The study seeks the pressure at which Mg2Cd4Se3S3 (P3m1) has a mean nearest-neighbour distance of 2.516 Å, within 0.005 Å. We run PET-MAD-S 1.6 in UPET to find it. Runs are available at 0, 2, 4, 6 and 8 GPa and at no other setting.

The search begins at 0 GPa, which gives 2.544 Å. It is known that pressure usually brings the atoms closer together. As the present result is too high, the search continues with 2 GPa and finds 2.516 Å. This is within the tolerance, so the search ends.